# Worked exercise: searching crystals of three elements for a given heat capacity at 300 K

Calculations with PET-OMAD-S in UPET, one candidate at a time, are used to find which of 13 crystals of three elements has a heat capacity at 300 K of 24.52 J/(K·mol of atoms), within 0.20 J/(K·mol of atoms).

Earlier calculations give the mean nearest-neighbour distance of each candidate, listed in the table below.

\begin{tabular}{lrr}
\hline
candidate & structure & mean nearest-neighbour distance (Å) \\
\hline
Al3AsP2 & P3m1 & 2.38 \\
KBiS2 & R-3m & 2.92 \\
Li2MgTl & Heusler & 2.89 \\
Y3ScSb4 & Pm-3m & 3.03 \\
LiInTe2 & I-42d & 2.74 \\
CdGeO3 & R-3 & 1.95 \\
AlGa3P4 & P-4m2 & 2.36 \\
LiMgN & half-Heusler & 2.15 \\
Mg8SiGe3 & Pm-3m & 2.74 \\
Cd3SnTe4 & P4/mmm & 3.00 \\
LiGa2Ir & Heusler & 2.60 \\
TiSi3O8 & Pmmm & 1.79 \\
LuRh3B & Pm-3m & 2.23 \\
\hline
\end{tabular}

We can be guided by a trend seen before in crystals of three elements: those with a larger mean nearest-neighbour distance mostly have a higher heat capacity at 300 K. The first candidate is AlGa3P4, and its heat capacity at 300 K comes out as 21.70 J/(K·mol of atoms). The value falls short, which points to a crystal with a larger mean nearest-neighbour distance. For LiInTe2 (mean nearest-neighbour distance 2.74 Å) the calculation yields 23.66 J/(K·mol of atoms). A straight line through the last two results puts the target at a mean nearest-neighbour distance of about 2.91 Å. Of the remaining crystals, KBiS2 comes nearest (2.92 Å), and it gives 24.64 J/(K·mol of atoms). The result fits the target of 24.52 J/(K·mol of atoms), so this is the crystal we wanted. In all, the search took three runs.